**Screen of crystals with the cubic perovskite structure by maximum zone-centre phonon frequency without LO shift**

Among 10 crystals with the cubic perovskite structure, one with a maximum zone-centre phonon frequency without LO shift within 30 cm⁻¹ of 771 cm⁻¹ is sought. Calculations with PET-OMat-S in UPET are run for one candidate at a time. The table below lists the volume per atom of each candidate, taken from earlier calculations.

```
candidate,volume per atom (Å³)
CaZrO3,14.16
MgSnO3,13.05
SrInH3,15.35
KNbO3,13.34
CsPbCl3,37.71
CsCaF3,19.24
CsPbBr3,43.33
SrCuH3,10.65
CsPbI3,52.31
CsPbF3,23.53
```

Within crystals with the cubic perovskite structure, earlier results point to a lower maximum zone-centre phonon frequency without LO shift for those with a larger volume per atom, in most cases. This serves as a guide in the search. The first candidate is CsPbF3, and its maximum zone-centre phonon frequency without LO shift comes out as 151 cm⁻¹. Too low. The search turns to SrCuH3, whose volume per atom of 10.65 Å³ is smaller, and finds 976 cm⁻¹. By a linear estimate from the last two results, the target corresponds to a volume per atom of about 13.85 Å³. Among those left, CaZrO3 is nearest with 14.16 Å³. It gives 581 cm⁻¹. The last two results, joined by a straight line, point to a volume per atom near 12.47 Å³. Next is MgSnO3, whose volume per atom of 13.05 Å³ is the closest remaining. The result is 753 cm⁻¹. This is the crystal that was looked for, so the search ends here.